# Finding a suitable substitution energy among iron-doped crystals that contain nitrogen

We have 12 iron-doped crystals that contain nitrogen and want one with a substitution energy of 3.847 eV, within 0.100 eV. The substitution energy is calculated for one candidate at a time, with PBEsol using VASP.

We begin with what is already known. Earlier calculations provide the change in volume per atom for every candidate, and these values are collected here.

| candidate | crystal structure | defect | change in volume (%) |
|---|---|---|---|
| HfTiN | Cmmm | Fe-doped, cell of 24 atoms | -1.4 |
| TiVCN | R3m | Fe-doped, cell of 28 atoms | -0.6 |
| AlGaPN | P3m1 | Fe-doped, cell of 36 atoms | -0.8 |
| TiMoN2 | P6_3/mmc | Fe-doped, cell of 32 atoms | -1.1 |
| InN | wurtzite | Fe-doped, cell of 36 atoms | -1.6 |
| Si2GeN4 | Pm | Fe-doped, cell of 28 atoms | 1.6 |
| AlGaAsN | P3m1 | Fe-doped, cell of 32 atoms | -2.7 |
| AlBN2 | P3m1 | Fe-doped, −1.6% biaxial strain in the (0001) plane, cell of 36 atoms | 0.8 |
| Sr3CrN3 | P6_3/m | Fe-doped, cell of 28 atoms | -0.8 |
| Sc3AlN | Pm-3m | Fe-doped, cell of 35 atoms | -0.2 |
| TiCrN2 | P4/mmm | Fe-doped, cell of 32 atoms | 0.1 |
| GaAl3N4 | P3m1 | Fe-doped, cell of 32 atoms | 0.1 |

Since earlier results for iron-doped crystals that contain nitrogen show that a larger change in volume per atom mostly goes with a higher substitution energy, we can use the change in volume per atom to guide the choice.

Our first choice is Fe-doped TiMoN2, and its substitution energy turns out to be 2.542 eV.

As the value falls short of the target, a crystal with a larger change in volume per atom is chosen next. This is Fe-doped Sc3AlN, at -0.2 %, and the result is 2.325 eV.

With Fe-doped Sc3AlN, the value moved away from the target rather than towards it. The change in volume per atom alone does not decide the outcome, so the search goes on. As the value falls short of the target, a crystal with a larger change in volume per atom is chosen next. This is Fe-doped AlBN2, at 0.8 %, and the result is 3.900 eV.

This matches the target within the tolerance, so this crystal is the one we were looking for.